Target: a volume per atom of 20.20 Å³ ± 0.02 Å³ for AlP (wurtzite). Setting varied: pressure. Method: PBEsol, run in VASP. Only the settings 0, 0.5, 1 and 1.5 GPa are available for runs.

At 0 GPa the first run gives 20.47 Å³. 0.5 GPa is chosen next, because the value is too high and pressure lowers the volume per atom. It gives 20.35 Å³. The last two runs give a linear estimate of about 1.13 GPa. At 1 GPa, the nearest available setting, the result is 20.24 Å³. The last step went the right way but not far enough. The next run, at 1.5 GPa, gives 20.13 Å³. The search ends without a match. Between 1 GPa and 1.5 GPa the result passes through 20.20 Å³, but neither run falls within the tolerance. 1 GPa comes closest with 20.24 Å³, and a straight line between the two results suggests about 1.18 GPa.

In order, the runs were as follows.

| pressure (GPa) | volume per atom (Å³) |
|---|---|
| 0 | 20.47 |
| 0.5 | 20.35 |
| 1 | 20.24 |
| 1.5 | 20.13 |